The aim was to find the pressure for which the density of Zn3Sb2 (Pn-3m) equals 6.069 g/cm³ to within 0.020 g/cm³. To this end, r2SCAN calculations were run with VASP. Runs are available at 0, 1.5, 3 and 4.5 GPa only.

The first run, at 4.5 GPa, gave 6.333 g/cm³. A value that is too high has been obtained up to this point. Since pressure raises the density, the setting 3 GPa is selected next, and the result is 6.199 g/cm³.

A linear estimate from the two most recent runs gives about 1.5 GPa. Since 1.5 GPa is the nearest available setting, it was used. The result was 6.055 g/cm³. The tolerance is met, and the search is concluded with three runs in total.

The following table lists every run in the sequence in which it was carried out.

```
pressure (GPa)  density (g/cm³)
4.5                       6.333
3                         6.199
1.5                       6.055
```